### Reaching a set effective electron mass in ZrTi2Pb3O9 (P4mm) by adjusting the biaxial strain in the (100) plane

Which biaxial strain in the (100) plane brings the effective electron mass of ZrTi2Pb3O9 (P4mm) to 1.052 mₑ, give or take 0.005 mₑ? The answer comes from PBE calculations in the unnamed code. The data set covers -1.2, 0, +1.2 and +2.4 % and no intermediate settings.

A first calculation at 0 % yields 0.985 mₑ.

Too low so far. A single point cannot tell which way the value moves, so another run is made at +2.4 %, giving 1.052 mₑ. With the target of 1.052 mₑ met within the tolerance, the search ends.